### The minimum direct gap of crystals that contain hafnium and a search for a target value

Our candidates are 13 crystals that contain hafnium. The goal is a minimum direct gap of 6.509 eV, within 0.200 eV. Each calculation uses mBJ in VASP and covers one crystal. We did not relax the structures with the same method. That step was done with LDA.

We do not need to calculate the mean atomic mass. It is known for all candidates:

```json
[
  {"candidate": "ZrHfSi2O8", "structure": "I-4m2", "mean atomic mass (u)": 37.82},
  {"candidate": "SrCaHf2O6", "structure": "I-42m", "mean atomic mass (u)": 58.07},
  {"candidate": "HfSnPb2O6", "structure": "P4/mmm", "mean atomic mass (u)": 80.76},
  {"candidate": "ZrHfTiO6", "structure": "P3m1", "mean atomic mass (u)": 45.95},
  {"candidate": "HfTiPb2O6", "structure": "P4mm", "mean atomic mass (u)": 73.68},
  {"candidate": "HfO2", "structure": "P4_2/nmc", "mean atomic mass (u)": 70.16},
  {"candidate": "HfHg2Se4", "structure": "I-4", "mean atomic mass (u)": 127.94},
  {"candidate": "Hf5SiN8", "structure": "I-4", "mean atomic mass (u)": 73.76},
  {"candidate": "Hf2SiGeO8", "structure": "C2/m", "mean atomic mass (u)": 48.81},
  {"candidate": "BaSrHf2O6", "structure": "Amm2", "mean atomic mass (u)": 67.79},
  {"candidate": "ZrHfO4", "structure": "P-4m2", "mean atomic mass (u)": 55.62},
  {"candidate": "Li2HfO3", "structure": "C2/m", "mean atomic mass (u)": 40.06},
  {"candidate": "HfSi2O6", "structure": "C222", "mean atomic mass (u)": 36.74}
]
```

Earlier results give us a rule of thumb for crystals that contain hafnium. When the mean atomic mass is higher, the minimum direct gap is mostly smaller. This guides which candidate we try.

We begin with HfTiPb2O6 and get 2.615 eV. We are below the target. So we look for a lower mean atomic mass. HfSi2O6, at 36.74 u, gives 8.060 eV. The linear estimate from the last two results is a mean atomic mass of about 47.26 u. ZrHfTiO6, at 45.95 u, is the nearest one left. Its result is 3.318 eV. From the last two results, a straight line points to a mean atomic mass of roughly 39.75 u. We take Li2HfO3, with 40.06 u, as the closest. It gives 6.557 eV. That is close enough to 6.509 eV. This crystal is the one we wanted.